This search looks for the biaxial strain in the (0001) plane that gives Al2GaAsP2 (P3m1) a density of 3.36 g/cm³, within 0.01 g/cm³. All runs use PBEsol in VASP. The choice is limited to 0, +1, +2 and +3 %. Runs at other settings are not possible.

Run 1, at +2 %: 3.31 g/cm³. Current value: too low. Since stretching a crystal usually lowers its density, the search moves toward +1 %. The run at +1 % gives 3.36 g/cm³. The target was 3.36 g/cm³. This result is within the tolerance. No further runs are needed.